Finding the biaxial strain in the (100) plane at which VAsCl (Amm2) has the desired density of states near the Fermi level

The aim is to find the biaxial strain in the (100) plane at which the density of states near the Fermi level of VAsCl (Amm2) comes to 0.608 states/eV per atom, within 0.005 states/eV per atom. Calculations with rVV10 in VASP are used for this. The crystal structures had been relaxed beforehand with a different method, PBE+D3(BJ). Runs can be carried out at the following settings only: -4.5, -3, -1.5 and 0 %.

The first run, at 0 %, gives 0.708 states/eV per atom. Since the first run was made at an extreme setting and returned a value that was too high, the search can continue in one direction only. The next run used -1.5 % and gave 0.647 states/eV per atom. By a linear estimate from the last two runs, the target lies near -2.5 %. The closest available setting, -3 %, gives 0.605 states/eV per atom. This is within the tolerance, and the search ends here.